To find the biaxial strain in the (0001) plane at which the density of Hf8Al4CN3 (P-3m1) is 9.789 g/cm³, within 0.020 g/cm³, I ran a series of calculations with SevenNet-l3i5 in SevenNet. The settings open to us are 0, +1.5, +3 and +4.5 %, and no other values can be run.

My starting point was 0 %, and the result there was 10.125 g/cm³. Since the value was too high and stretching a crystal usually lowers its density, the sensible next step was +3 %. It gave 9.789 g/cm³. Since this lies within the tolerance, the search was complete after two runs.